**Tuning the mean nearest-neighbour distance of NiPdGe2 (Pmn2_1) by biaxial strain in the (001) plane**

At which biaxial strain in the (001) plane does NiPdGe2 (Pmn2_1) have a mean nearest-neighbour distance of 2.439 Å, within 0.001 Å? We answer this question with SevenNet-l3i5 calculations in SevenNet 0.13.0. The calculations are possible at 0, +0.75, +1.5 and +2.25 % and at no other setting.

The first run, at 0 %, gives 2.432 Å. The current value is too low, and stretching a crystal usually moves its atoms apart. The next setting is therefore +0.75 %. It returns 2.435 Å. From a linear estimate based on the last two runs, we expect the target near +1.75 %. We run at +1.5 %, the closest available setting, and obtain 2.439 Å. The run at +1.5 % gives 2.439 Å and so meets the target. In all, we make three runs.